At which share of Pb replaced by Sn the lattice parameter a of MgPbSe2 (R-3m) comes to 4.112 Å, within 0.001 Å, is settled here by calculations with PET-OMat-S in UPET. Within this work, runs are possible at 0, 33.3, 66.7 and 100 % and at no other settings.

Starting at 66.7 %, the calculation gives 4.103 Å. This is too low, and a single run does not show which way to go, so a second run is made at 100 %. It gives 4.093 Å. Linear estimation from the last two runs gives about 37 %. Of the available settings, 33.3 % lies nearest, and it yields 4.112 Å. This is within the tolerance, so the search ends here.